### Target uniaxial stress for HfTiNbN3 (P-3m1) and the strain along [0001] under uniaxial stress that gets there

The question is at what strain along [0001] under uniaxial stress the uniaxial stress of HfTiNbN3 (P-3m1) reaches -9.454 GPa, to within 0.900 GPa. It is answered by calculations with PBEsol in VASP. Worth bearing in mind that runs are limited to -3, -1.5, +1.5 and +3 %.

At -1.5 % the calculation returns -4.513 GPa. Because more stretching needs more tensile stress, and the current value is too high, -3 % is the setting to try next. It gives -9.576 GPa. That is near enough to -9.454 GPa. Search finished after two runs. Exactly -9.454 GPa would fall at about -2.96 %, interpolating between the runs.